Here I looked for the share of Lu replaced by In that gives LuAlO3 (R3c) a volume per atom of 10.177 Å³, allowing a deviation of 0.006 Å³. All runs used r2SCAN in VASP. Keep in mind that we can only run the calculations at 0, 25, 50, 75 and 100 %, so the answer has to be one of those settings.

The first run, at 25 %, gives 10.061 Å³. Since the result falls short and one run says nothing about the direction, the next step is simply a test at 50 %. That gives 10.144 Å³. The direction was right and the step too small, so the next run goes further, to 100 %, with the result 10.177 Å³. Since this is within the tolerance, the search is finished, with three runs in total.

If it helps, this table lists each run from the first to the last.

| share replaced (%) | volume per atom (Å³) |
|---|---|
| 25 | 10.061 |
| 50 | 10.144 |
| 100 | 10.177 |